My aim was to find the biaxial strain in the (001) plane for which the density of Si3Ge3N8 (Pm) comes to 4.32 g/cm³ with an accuracy of 0.01 g/cm³. I did this with PBE in VASP. The settings available to me were -1.6, -0.8, 0, +0.8 and +1.6 %, and no others.

For a starting point I chose 0 %. This gave 4.23 g/cm³. The value so far was too low. Since stretching a crystal usually lowers its density, I moved to −1.6 %, which gave 4.31 g/cm³. That is close enough to the target of 4.32 g/cm³, and the search ended after two runs.